Calculations with PET-OMat-S, run in UPET 0.3.1, can tell us at which biaxial strain in the (10-10) plane the density of Li2Mg3Au (P-3m1) comes to 4.215 g/cm³, within a tolerance of 0.009 g/cm³. Only the following settings can be computed: -1.5, -0.75, 0, +0.75 and +1.5 %.

We begin at 0 %, which gives 4.296 g/cm³. With the current result too high, physics offers a clear hint: stretching a crystal usually lowers its density. Following that hint, the search moves to +0.75 %, which gives 4.255 g/cm³. The last two points, joined by a straight line, suggest about +1.48 %. So the next run is at +1.5 %, the nearest setting, with a result of 4.212 g/cm³. The value now falls within the accepted range around the target, so the search is complete after three runs.